This entry searches 13 crystals that contain phosphorus for one with a minimum direct gap of 0.567 eV, within 0.090 eV. Candidates are calculated one by one with HSEsol in the unnamed code. Before these calculations, all structures had been relaxed with PBEsol.

The mean atomic mass of each candidate is already known:

```
candidate     structure  mean atomic mass (u)
NaZnP            P6_3mc                  39.8
NaCdP            P6_3mc                  55.5
Ba2InPO6         P4/mmm                  51.6
GaP         zinc blende                  50.3
Ga3As2P            Imm2                  65.0
GaBP2               R3m                  35.6
AlIn4Sb2P3           Cm                  82.3
B2PN               P3m1                  16.7
Zn3P2          P4_2/nmc                  51.6
Al2GaIn2P5          R3m                  50.8
AlGa2In3P6           C2                  58.1
In2TlP3            P3m1                  87.8
MgSnP2            I-42d                  51.2
```

For crystals that contain phosphorus, earlier results indicate that the minimum direct gap is mostly smaller where the mean atomic mass is higher. The search uses this to decide which candidate to try.

Ga3As2P is calculated first. It gives 1.716 eV.

This is too high. The next candidate is In2TlP3, whose mean atomic mass is higher, at 87.8 u. It gives 0.589 eV.

This is the one that was looked for, with the target of 0.567 eV met.